**Finding a crystal with a target density among crystals that contain sulfur**

Here the search is over 15 crystals that contain sulfur for a density of 2.966 g/cm³, allowing 0.100 g/cm³. The calculations are done one at a time with PET-OMAD-S in UPET. Each candidate's mean atomic mass is known beforehand and shown below.

| candidate | structure | mean atomic mass (u) |
|---|---|---|
| Sr3CaS4 | Pm-3m | 53.9 |
| LiVCu2S4 | P-42m | 39.2 |
| TiSnS4 | I-4m2 | 49.1 |
| Cd6TeSe3S2 | C2 | 91.9 |
| NiS | P4_2/mmc | 45.4 |
| SrS | rock salt | 59.8 |
| RhS2 | Pa-3 | 55.7 |
| CsK2La3S6 | C2/m | 68.3 |
| GaAuS2 | I-42d | 82.7 |
| Zn2GaAgS4 | Pmn2_1 | 54.6 |
| TiSn3Te3SeS4 | Cm | 82.8 |
| Mg4Te2SeS | Pmm2 | 57.9 |
| MgSn2S3 | Immm | 59.7 |
| LiGaS2 | Pna2_1 | 35.2 |
| CsNaS | P4/nmm | 62.7 |

For crystals that contain sulfur, earlier results show that those with a higher mean atomic mass mostly have a higher density. That helps decide which candidate to try next. Starting with GaAuS2, the calculated density is 6.597 g/cm³. The value is above the target. A crystal with a lower mean atomic mass is needed, so I took LiGaS2 (mean atomic mass of 35.2 u), and it gives 2.958 g/cm³. That is within tolerance, so this crystal is the answer to the search.